### Finding the pressure that gives Al3Ga4As6P (R3m) a chosen lattice parameter a

For Al3Ga4As6P (R3m), we need the pressure at which its lattice parameter a comes to 3.99 Å within 0.01 Å. We find it with GFN1-xTB runs in tblite. The available settings are 0, 1.5, 3 and 6 GPa, and runs are limited to these.

First, at 0 GPa: 4.01 Å.

Next comes 1.5 GPa, chosen because pressure usually shortens the lattice parameters and the value so far is too high. This run gives 3.98 Å.

This lies within the tolerance of the target, so the search ends after two runs.

Between the runs, an interpolation puts exactly 3.99 Å at about 1.00 GPa.